Question: which of these 13 crystals of three elements reaches a volume per atom of 32.910 Å³, within 0.900 Å³? I answer it by calculating candidates one by one with PBEsol in VASP 6.6.1. I use the known mean atomic mass of the candidates, given in the following table.

\begin{tabular}{lrr}
\hline
candidate & structure & mean atomic mass (u) \\
\hline
CuScO2 & P-6m2 & 35 \\
BaZrGa6 & P4/mmm & 81 \\
ZrMoS5 & I4mm & 50 \\
Hg2TeSe & P-4m2 & 152 \\
TiCrP & P-62m & 44 \\
HfCo3C & Pm-3m & 73 \\
Hg4Te3Se & R3m & 158 \\
HgMo4Pb & C2/m & 132 \\
Nb6GaPt & Pm-3 & 103 \\
BaCdSn2 & Amm2 & 122 \\
Zr3TiSe8 & Pmm2 & 79 \\
La3NbO7 & Cmcm & 57 \\
TiNi2Cu & Heusler & 57 \\
\hline
\end{tabular}

Among crystals of three elements, a higher mean atomic mass has mostly gone with a larger volume per atom in earlier results, and this guides my choice.

I start with La3NbO7, whose volume per atom comes out as 14.600 Å³. The result is below the target. Next I try HgMo4Pb, whose mean atomic mass is higher (132 u), and obtain 17.300 Å³. To bring the value up I need a higher mean atomic mass, so I calculate Hg4Te3Se (158 u) and find 33.179 Å³. With this I have found the crystal for the target of 32.910 Å³ after three runs.